# A crystal with the wanted density among crystals of space group R3m that contain oxygen

To find a density of 7.7 g/cm³ within 0.2 g/cm³ among 11 crystals of space group R3m that contain oxygen, we calculated the candidates one at a time with PET-MAD-S 1.6 in UPET.

For each candidate, the mean atomic mass is already available:

| candidate | mean atomic mass (u) |
|---|---|
| MgAlGaO4 | 26.4 |
| AlBiO3 | 56.8 |
| SrTiSnPbO6 | 55.7 |
| Ba3TiMoO8 | 52.6 |
| KNbO3 | 36.0 |
| Zn3GaInO6 | 43.3 |
| BaSr2TiMoO8 | 45.0 |
| CoPtSeO | 87.2 |
| NaNbO3 | 32.8 |
| LiNbO3 | 29.6 |
| CoPdSeO | 65.1 |

For crystals of space group R3m that contain oxygen, earlier results point to a rule: a higher mean atomic mass usually means a higher density. That guides the choice of candidates.

The first candidate is NaNbO3, with a density of 4.4 g/cm³.

That is too low, so next comes a crystal with a higher mean atomic mass: CoPdSeO, at 65.1 u. It gives 7.8 g/cm³.

So this is the crystal we were looking for.